This search looked for the share of Ge replaced by Sb that gave CaSiGe (R3m) a density of states near the Fermi level of 0.259 states/eV per atom, within 0.006 states/eV per atom. The density of states near the Fermi level was calculated with r2SCAN, using VASP. Runs were possible only at the settings 0, 6.25, 12.5 and 25 %, so the calculations were limited to these values.

A first run was made at 12.5 %. It gave 0.288 states/eV per atom. The value was above the target. Since one run could not show the direction, a second run was made at 25 %, which gave 0.329 states/eV per atom. From a straight line through the two most recent runs, the target lay at about 3.7 %. The next run was made at 6.25 %, the nearest available setting, and gave 0.258 states/eV per atom. The result was within the tolerance, and the search ended here after three runs.